# Finding a target minimum direct gap among crystals of three elements

The task: among 9 crystals of three elements, find one with a minimum direct gap of 1.516 eV, within 0.200 eV. Each candidate is calculated in turn with r2SCAN+D3(BJ) in the unnamed plane-wave code.

The table lists the known mean atomic mass of each candidate:

| candidate | structure | mean atomic mass (u) |
|---|---|---|
| ScAlO3 | R3c | 23.99 |
| CeSeO | half-Heusler | 78.36 |
| Al3GaO6 | R-3 | 24.67 |
| ZrSiO4 | I4_1/amd | 30.55 |
| As2Te2S | R-3m | 87.42 |
| HfW2O8 | P-3m1 | 61.29 |
| ScSiSe3 | P-31m | 61.99 |
| LiAsO2 | P3m1 | 28.46 |
| MoTeSe | R3m | 100.84 |

For crystals of three elements, earlier results help. When the mean atomic mass is higher, the minimum direct gap is mostly smaller. The choice follows this trend.

The first candidate is Al3GaO6. Its minimum direct gap comes out at 5.895 eV. Too high. We move to a higher mean atomic mass and pick As2Te2S (87.42 u). The result is 0.811 eV. A straight line through the last two results puts the target at a mean atomic mass of about 78.72 u. Of those left, CeSeO comes nearest, at 78.36 u. It gives 1.214 eV. The value is below the target. Next is ScSiSe3, with a lower mean atomic mass of 61.99 u. It gives 1.402 eV. The result matches 1.516 eV within the tolerance. The search among the crystals stops here.